# Crystals that contain gallium: selection of a candidate by minimum direct gap

Calculations with G0W0@LDA, performed in ABINIT for one candidate at a time, are used to find which of 10 crystals that contain gallium has a minimum direct gap of 1.57 eV to within 0.08 eV. The geometries were taken from an earlier relaxation with PBE.

Known values of the mean atomic mass are listed for each candidate in the table below.

| candidate | structure | mean atomic mass (u) |
|---|---|---|
| GaInAsP | Pmm2 | 73 |
| Ga3As2P | P3m1 | 65 |
| GaP | zinc blende | 50 |
| GaAlN2 | P3m1 | 31 |
| SrGaSnH | P3m1 | 69 |
| Ga2AsP | R3m | 61 |
| GaN | zinc blende | 42 |
| Ga2AsP | P-4m2 | 61 |
| AlGaInP3 | P3m1 | 51 |
| LiGaC | P6_3/mmc | 30 |

Since earlier results for crystals that contain gallium show a smaller minimum direct gap mostly where the mean atomic mass is higher, the candidates are chosen with this in view. The first candidate is Ga3As2P, with a calculated minimum direct gap of 0.89 eV. Since the result is too low, the search moves to a lower mean atomic mass. The candidate AlGaInP3, whose mean atomic mass is 51 u, gives 1.62 eV. The search among the crystals is therefore complete, with this crystal meeting the target of 1.57 eV.